The aim of this part was to find the pressure at which the density of NbO2 (rutile) reached 6.07 g/cm³, within 0.01 g/cm³. To answer this, calculations were run with r2SCAN in VASP 6.6.1. The only settings at which runs could be carried out were 0, 3, 6, 9 and 12 GPa.

I started at 0 GPa, which gave 5.87 g/cm³. At this point the value was too low. From physics, pressure raises the density. Following this, 3 GPa was run next and gave 5.94 g/cm³. A straight line through the last two runs reached the target at about 8.6 GPa. The nearest available setting was 9 GPa, which gave 6.07 g/cm³. This met the target of 6.07 g/cm³ within the tolerance, so the search was complete.